This search asks at which biaxial strain in the (11-20) plane the mean nearest-neighbour distance of Co3Ni4Ge4 (P3m1) reaches 2.3626 Å, within 0.0020 Å. PET-OMat-S calculations in UPET answer it. For this question, the data set offers runs at -1, -0.5, 0, +0.5 and +1 % and nowhere else.

The search begins at 0 %, which gives 2.3669 Å. Because the value is too high and stretching a crystal usually moves its atoms apart, the search chooses −0.5 % next. That run returns 2.3593 Å. Between −0.5 % and 0 % the result passes the target of 2.3626 Å, but both values stay outside the tolerance and no further setting is available. The best result is 2.3593 Å, at −0.5 %. A straight line through the two results reaches the target at about −0.28 %.